**Selecting from crystals of space group Pmmm that contain molybdenum by density of states near the Fermi level**

This workflow searches 9 crystals of space group Pmmm that contain molybdenum for one whose density of states near the Fermi level equals 1.10 states/eV per atom to within 0.02 states/eV per atom, calculating candidates one after another with PBE in Quantum ESPRESSO.

The table below lists the volume per atom of each candidate, as known from earlier calculations.

| candidate | volume per atom (Å³) |
|---|---|
| Hf2TiMoSi4 | 16.041 |
| Hf2VMoSi4 | 15.629 |
| CoNiMo2 | 13.020 |
| Hf2NbMoSi4 | 16.400 |
| TaCoRuMo | 14.468 |
| TiCoRuMo | 13.964 |
| CoRuWMo | 13.972 |
| CoRuMo2Si2 | 15.453 |
| NbCoRuMo | 14.430 |

The choice is guided by earlier results for crystals of space group Pmmm that contain molybdenum, where the density of states near the Fermi level is mostly lower when the volume per atom is larger.

Beginning with Hf2VMoSi4, the workflow obtains a density of states near the Fermi level of 0.82 states/eV per atom.

With the last result too low, NbCoRuMo is chosen next for its smaller volume per atom of 14.430 Å³. Its calculation gives 1.11 states/eV per atom.

Since the result lies within the tolerance around the target of 1.10 states/eV per atom, this crystal is the one sought, and the search is complete.